**Which of the crystals that contain lead has the wanted longitudinal speed of sound**

A longitudinal speed of sound of 1.8 km/s, within 0.1 km/s, is wanted from one of 12 crystals that contain lead. Calculations with PET-OMat-S in UPET test the candidates one after another. The volume per atom of every candidate is known from earlier calculations. The table lists them.

```
candidate                  volume per atom (Å³)
Cs4Sn3PbI12 (Pm)                          47.61
MgPbSeS (P4/mmm)                          24.60
FePb2 (rutile)                            24.26
RhPb (NiAs type)                          21.27
Pb4TeS3 (Pm-3m)                           29.39
Pb4Se5S3 (Cm)                             28.89
Li2La2Si2Pb (Cmc2_1)                      23.36
GeSn2Pb3 (P3m1)                           37.94
HgPbSeS (P4/mmm)                          25.94
Mn6GePb (P4/mmm)                          13.18
Ge3Pb (Cmcm)                              28.52
PbZrO3 (cubic perovskite)                 14.68
```

Earlier results for crystals that contain lead link the two properties: a larger volume per atom usually means a lower longitudinal speed of sound. We use this to choose.

The first calculation, for HgPbSeS, gives a longitudinal speed of sound of 3.1 km/s. This lies above the target. We move to a larger volume per atom and pick GeSn2Pb3 (37.94 Å³). It gives 2.6 km/s. We need to come down, so we choose Cs4Sn3PbI12, whose volume per atom is larger, at 47.61 Å³. This gives 1.8 km/s. Cs4Sn3PbI12 gives 1.8 km/s and so meets the target. That took three runs.